# Tuning the band gap of BaS (zinc blende) by varying the volume per atom

At which volume per atom does the band gap of BaS (zinc blende) reach 2.98 eV, within 0.01 eV? Answered by r2SCAN calculations in the unnamed plane-wave code. The settings are limited to 40.977, 42.285, 43.471, 43.592, 44.9 and 46.208 Å³.

Run 1, at 43.592 Å³, gives 3.07 eV. The result is too high. To find the direction, a run at 44.9 Å³ follows: 3.03 eV. By a linear estimate the target lies at about 46.53 Å³. Next run at 46.208 Å³, the nearest setting: 2.98 eV. This lies within tolerance. No further runs are needed.